The strain along [001] under uniaxial stress that brings the volume per atom of NiRuSiGe (P2_1) to 12.664 Å³ ± 0.005 Å³ is sought, using PBEsol in VASP 6.6.1. Only the following settings are available for runs: 0, +0.75, +1.5 and +2.25 %.

The search begins at 0 %, with a result of 12.634 Å³.

The value is too low. Since stretching a crystal usually gives it more volume, the next run uses +1.5 %, which gives 12.698 Å³.

A linear estimate from the last two runs puts the target at about +0.70 %. The run at +0.75 %, the closest setting, gives 12.665 Å³.

This is close enough to 12.664 Å³. The search is complete.